## Matching a wanted effective hole mass among crystals that contain hafnium

Using PBE+D3(BJ) in VASP 6.6.1, I searched 12 crystals that contain hafnium for an effective hole mass of 0.75 mₑ, within 0.05 mₑ, one calculation at a time.

Before choosing, it helps to look at the band gap of the candidates, which earlier calculations have already supplied. The table below gathers them.

\begin{tabular}{lrr}
\hline
candidate & structure & band gap (eV) \\
\hline
HfZnAl2O6 & P-3m1 & 1.08 \\
ZrHf3Se4S4 & Pm & 0.36 \\
Hf3SnS8 & P-3m1 & 0.89 \\
Hf3SeS5 & P3m1 & 0.44 \\
Hf2SnS6 & C2/m & 0.69 \\
Hf2BrN2Cl & R3m & 2.00 \\
ZrHfSi2O8 & Pmm2 & 2.87 \\
Hf2Sn3Se5S5 & P3m1 & 0.46 \\
HfSn4S10 & P-3m1 & 1.06 \\
Hf5Se7S3 & Cm & 0.43 \\
HfS2 & CdI2 type & 0.86 \\
HfTiAs2Br2 & Pm & 0.94 \\
\hline
\end{tabular}

In earlier results for crystals that contain hafnium, a larger band gap is mostly paired with a larger effective hole mass. I used that pattern to decide which candidate to try. The first candidate is HfZnAl2O6, and its effective hole mass comes out as 1.66 mₑ. That is too high, so next comes a crystal with a smaller band gap: Hf5Se7S3, with 0.43 eV. It gives 0.32 mₑ. The linear estimate from the last two results is a band gap of about 0.64 eV. Hf2SnS6, with 0.69 eV, is nearest among those left and gives 0.65 mₑ. A straight line through the last two results puts the target at a band gap of about 0.77 eV. Of the remaining candidates, HfS2 comes nearest (0.86 eV), and it gives 0.66 mₑ. That is too low, so next comes a crystal with a larger band gap: HfTiAs2Br2, with 0.94 eV. It gives 1.43 mₑ. The value is too high, so the next candidate has a smaller band gap: Hf3SnS8, at 0.89 eV, giving 0.73 mₑ. This crystal fits the target of 0.75 mₑ, and I stopped there after six runs.